Here the search runs over 14 crystals that contain zirconium, seeking a formation energy of −0.997 eV/atom within 0.100 eV/atom. We compute one candidate at a time, with MACE-MPA-0 in MACE 0.3.16. Earlier calculations give the following values of mean nearest-neighbour distance for the candidates.

```
candidate,mean nearest-neighbour distance (Å)
ZrSe2 (P4_2/nmc),2.70
Zr5NbC3N3 (P3m1),2.30
KZr2AlO6 (Amm2),1.99
ZrHfSiO6 (P222_1),1.78
ZrSiN2 (P4/mmm),2.23
ZrHf5C6 (C2/m),2.32
Ba3ZrRu2O9 (P4/mmm),2.21
ZrTiCo4Si4 (C2/m),2.35
ScZrHg6 (P-6m2),3.04
Zr2HfSiO8 (Pmm2),1.98
ZrO2 (I4_1/amd),2.11
ZrTaPb2O6 (P4/mmm),2.22
Zr3TiPd4Sn4 (P-43m),2.73
ZrNbO4 (P4/mmm),2.20
```

For crystals that contain zirconium, previous results suggest that the formation energy is mostly higher where the mean nearest-neighbour distance is larger. The choice is guided by this. We calculate Ba3ZrRu2O9 first and obtain −2.361 eV/atom. To bring the value up, we pick ZrSe2, whose mean nearest-neighbour distance of 2.70 Å is larger. This yields −1.060 eV/atom. This is the crystal we were looking for, and the search ends here.